The band gap of SiC (P3m1) should come to 1.732 eV, within 0.010 eV. Runs with LDA in CP2K search for the shear strain between [0001] and [1-100] that gives it. The only available settings are 0, +1.12, +2.25 and +3.38 %.

At +3.38 %, the first run gives 1.576 eV.

The opening run took the outermost setting and fell short of the target. This leaves a single direction open. Moving to +1.12 % gives 1.714 eV.

The last step moved toward the target but fell short, so the next run is at 0 %, further on. It gives 1.763 eV.

No setting meets the target 1.732 eV. The neighbouring settings 0 % and +1.12 % bracket it without either result falling within tolerance, and +1.12 % comes closest with 1.714 eV. Linear interpolation between them puts the target near +0.7 %.